Among 8 crystals of space group P6/mmm that contain cobalt, we searched for one with a density of states near the Fermi level of 1.567 states/eV per atom, within 0.040 states/eV per atom, calculating one candidate at a time with GPAW at the PBEsol level. Table entries below give the mean nearest-neighbour distance of each candidate as known from earlier calculations.

| candidate | mean nearest-neighbour distance (Å) |
|---|---|
| GaCo | 2.4431 |
| AlCo | 2.4356 |
| CoSi | 2.3284 |
| YCo5 | 2.4685 |
| HfCo3P2 | 2.3306 |
| LaCo5 | 2.5030 |
| ZnCo | 2.4370 |
| ScCo3B2 | 2.1598 |

Earlier results for crystals of space group P6/mmm that contain cobalt show that those with a larger mean nearest-neighbour distance mostly have a higher density of states near the Fermi level. This guides the choice among the candidates.

We began with AlCo, whose density of states near the Fermi level comes out as 1.192 states/eV per atom.

Being too low, this led us to a candidate with a larger mean nearest-neighbour distance, namely LaCo5 (2.5030 Å), for which the calculation gives 1.560 states/eV per atom.

The search therefore ends with this crystal, which is the one that was sought.